For Zn5CdO6 (P3m1), the biaxial strain in the (0001) plane is varied until the density comes to 5.59 g/cm³ within 0.01 g/cm³, with each run calculated by PBE in VASP 6.6.1. Runs are possible only at the following settings: -1, -0.5, 0, +0.5 and +1 %.

The search begins at 0 %, which gives 5.65 g/cm³. Our value at this stage is too high, and stretching a crystal usually lowers its density. The next setting is therefore +0.5 %, with a result of 5.62 g/cm³.

Next, +1 % is chosen as the setting nearest to +1.00 %, where a straight line through the last two runs meets the target. It gives 5.59 g/cm³. This lies within the tolerance, so the search ends here.

For reference, all runs carried out so far are collected here in the order they were made.

| strain (%) | density (g/cm³) |
|---|---|
| 0 | 5.65 |
| 0.5 | 5.62 |
| 1 | 5.59 |